This search looks for the strain along [010] under uniaxial stress that brings the volume per atom of MgGa2O4 (Imma) to 10.568 Å³ within 0.006 Å³. All runs use GFN1-xTB in tblite 0.8.0. Only the settings -2.4, -1.6, -0.8 and 0 % were available for the runs.

At 0 %, the first run yields 10.608 Å³. It is known that stretching a crystal usually gives it more volume. With the current value too high, this points to -1.6 %, and the result there is 10.533 Å³. According to a straight line through the two latest runs, the target should be met near -0.85 %. The nearest setting, -0.8 %, gives 10.571 Å³. Here the target of 10.568 Å³ is met within the tolerance, after three runs in total.